This memo covers a search through 8 crystals of space group R-3m for a net spin moment per atom of 0.486 μB, with a tolerance of 0.070 μB. I run WC calculations in FLEUR MaX-R8.1 on one candidate at a time. The geometries come from an earlier relaxation with PBE. Earlier calculations give the density of states near the Fermi level for each candidate, as follows.

| candidate | DOS within 0.2 eV of the Fermi level (states/eV per atom) |
|---|---|
| Ti4CrN5 | 0.436 |
| MnCoO2 | 0.961 |
| Sm | 7.738 |
| PrY | 6.325 |
| CoIr | 1.438 |
| Fe4CoNi2 | 1.167 |
| Ni2PdPt | 1.567 |
| Ni4PdPt | 1.756 |

For crystals of space group R-3m, earlier results link a higher density of states near the Fermi level to a larger net spin moment per atom in most cases. That guided which candidate I took.

First run: CoIr, giving 0.795 μB. That is too high, so the next candidate should have a lower density of states near the Fermi level. I chose MnCoO2, whose density of states near the Fermi level is 0.961 states/eV per atom. It gives 0.500 μB. This crystal meets the criterion, so I stopped after two runs.